## Selecting from crystals that contain tungsten by density of states near the Fermi level

The question is which of 16 crystals that contain tungsten has a density of states near the Fermi level of 0.85 states/eV per atom within 0.02 states/eV per atom. To answer it, we calculate the density of states near the Fermi level with LDA (VWN) in FLEUR, taking the candidates one by one. The crystal structures used here had been relaxed beforehand with PBEsol. The table below lists the mean atomic mass of every candidate, which is known in advance.

| candidate | mean atomic mass (u) |
|---|---|
| TiW3 (R-3m) | 149.85 |
| TaV2WC4 (C2/m) | 64.34 |
| TaWGe4 (P4/mmm) | 109.22 |
| WMoN2 (Pmm2) | 76.95 |
| WMoC (Pmn2_1) | 97.27 |
| TiWGe (P-62m) | 101.45 |
| NaWO2 (R-3m) | 59.71 |
| WP (WC type) | 107.41 |
| TaWMo2C4 (P-6m2) | 75.59 |
| Sr2FeWSe6 (Fm-3m) | 88.88 |
| RuW3N4 (P3m1) | 88.58 |
| TiW2 (Fmmm) | 138.52 |
| CuW (P4/nmm) | 123.69 |
| WAs2 (I4/mmm) | 111.23 |
| WMo2 (CdI2 type) | 125.25 |
| TiCuIrW (P4mm) | 121.87 |

Our choice is guided by earlier results for crystals that contain tungsten, in which a higher mean atomic mass mostly went along with a higher density of states near the Fermi level.

Our first choice is TiCuIrW, for which we obtain 0.80 states/eV per atom. Since the value is too low, the search turns to a higher mean atomic mass, choosing WMo2 (125.25 u). It gives 0.57 states/eV per atom. The rule of thumb fails for WMo2, whose result lies further from the target, and this reminds us that the mean atomic mass is not the only influence. We carry on with the search. As the last result is too low, we pick TiW3, whose mean atomic mass of 149.85 u is higher, and find 0.84 states/eV per atom. With this result inside the tolerance, we have found the crystal we were looking for.